# Screening crystals of space group R3 for a given density

A density of 5.57 g/cm³, within 0.09 g/cm³, is the target. The 12 candidates are crystals of space group R3, and each is calculated individually with SevenNet-0 in SevenNet 0.13.0. For all candidates, the mean atomic mass is known in advance. It is listed in the following table.

```
candidate     mean atomic mass (u)
Ga2InN3                         49
Sc2GaInS6                       47
MgHfCdGeO6                      48
LaAlO3                          43
MgCdGeSnO6                      42
AlGaO3                          29
ZrHf3WMoN6                      83
YAl4Ga2InO12                    32
ScGa3O6                         35
LiNbWO6                         42
Al2RuBiO6                       46
NaNbWO6                         44
```

Within crystals of space group R3, earlier results show a trend. Those whose mean atomic mass is higher mostly have a density that is higher. This trend guides which candidate is taken next. Beginning with Al2RuBiO6, the calculated density is 7.26 g/cm³. Since the result is too high, ScGa3O6 is chosen next for its lower mean atomic mass of 35 u. It yields 5.52 g/cm³. ScGa3O6 gives 5.52 g/cm³, which meets the target. In total, two runs were needed.